For Al2Ga3InN6 (Cm), the biaxial strain in the (010) plane is sought at which the volume per atom equals 11.44 Å³ within a tolerance of 0.05 Å³. The volume per atom is calculated with PBEsol using VASP 6.6.1. Calculations are available only at -3, -1.5, 0, +1.5 and +3 %.

The first run, at 0 %, gives 11.67 Å³. Because stretching a crystal usually gives it more volume, a value that is too high points to −3 % as the next setting. This run gives 11.24 Å³. On a linear estimate from the last two points, the target would be met at about −1.6 %. A run at −1.5 %, the nearest setting available, gives 11.45 Å³. This lies within the tolerance, and no further runs are required.